The question addressed is which pressure gives Sr2TiSnO6 (P4/mmm) a lattice parameter a of 3.9692 Å to within 0.0030 Å. The answer comes from a series of PET-OMAD-S calculations in UPET 0.3.1. The available settings are 0, 2, 4 and 8 GPa, and runs at any other setting are not possible.

Starting at 0 GPa, the workflow obtains 3.9849 Å. The latest result is too high. The next setting is taken from the side indicated by the fact that pressure usually shortens the lattice parameters, so the search proceeds to 4 GPa, where the value is 3.9543 Å. Drawing a straight line through the two most recent results puts the target near 2.1 GPa, so the next run uses the closest available setting, 2 GPa, and obtains 3.9691 Å. With this, the target of 3.9692 Å is met within the tolerance, and no further runs are needed.

For reference, the runs described so far are listed below in the order in which they were performed.

| pressure (GPa) | a (Å) |
|---|---|
| 0 | 3.9849 |
| 4 | 3.9543 |
| 2 | 3.9691 |